It is to be found which of 8 crystals of space group C2/m reaches a formation energy of -0.648 eV/atom to within 0.030 eV/atom. For this, PBE calculations in CP2K are run on one candidate at a time. Below, the candidates are listed together with their volume per atom, known from earlier calculations.

| candidate | volume per atom (Å³) |
|---|---|
| Zr2HfSn3N8 | 13.9 |
| TaNb4C5 | 11.2 |
| CaGa4 | 20.9 |
| Ge8Se5S3 | 21.9 |
| Ta2Nb5P7 | 16.4 |
| ScInN2 | 12.4 |
| Nb2VN3 | 10.2 |
| Ti3CN2 | 9.8 |

In choosing candidates, use is made of earlier results for crystals of space group C2/m, in which a higher formation energy was mostly found where the volume per atom was larger. A first calculation was made for CaGa4, giving -0.360 eV/atom. That is too high, so the next candidate should have a smaller volume per atom: Ta2Nb5P7, with a volume per atom of 16.4 Å³. It gives -0.648 eV/atom. The result matches the target, -0.648 eV/atom, and this crystal is accepted. The search is completed after two runs.